Among 10 crystals of space group Cmmm that contain nitrogen, we looked for one with a density of 2.937 g/cm³, allowing 0.200 g/cm³, and evaluated the candidates one by one with PBE in VASP 6.6.1.

We already had the mean atomic mass of each candidate, listed here.

| candidate | mean atomic mass (u) |
|---|---|
| La2LuN3 | 82 |
| Li3ZrN2 | 23 |
| Al3BN2 | 20 |
| ZrAl3N4 | 29 |
| MgSi2N2 | 22 |
| Lu2AlN3 | 70 |
| AlGaC4N4 | 20 |
| NbAl2N3 | 31 |
| Ge2N | 53 |
| LiSi2N2 | 18 |

The choice is guided by earlier results for crystals of space group Cmmm that contain nitrogen, in which a higher mean atomic mass mostly came with a higher density.

Starting with La2LuN3, we obtain 6.690 g/cm³. This is too high, so we turned to a crystal with a lower mean atomic mass: NbAl2N3, whose mean atomic mass is 31 u, gives 4.598 g/cm³. Too high, so a lower mean atomic mass was needed next. LiSi2N2, with a mean atomic mass of 18 u, yields 2.983 g/cm³. That is close enough to the target, 2.937 g/cm³, and the search ends with this crystal after three runs.